Which biaxial strain in the (0001) plane gives Cd2SO (P3m1) a volume per atom of 20.28 Å³? The tolerance is 0.03 Å³. Runs with PBEsol in GPAW 26.7.0 settle this. Runs are available only at the following settings: 0, +1.2, +2.4 and +3.6 %.

Starting at 0 % gives a value of 20.04 Å³.

It is known that stretching a crystal usually gives it more volume. The value reached so far is too low. The next run therefore uses +1.2 %. Its result is 20.27 Å³.

This lies within the tolerance, and the search ends.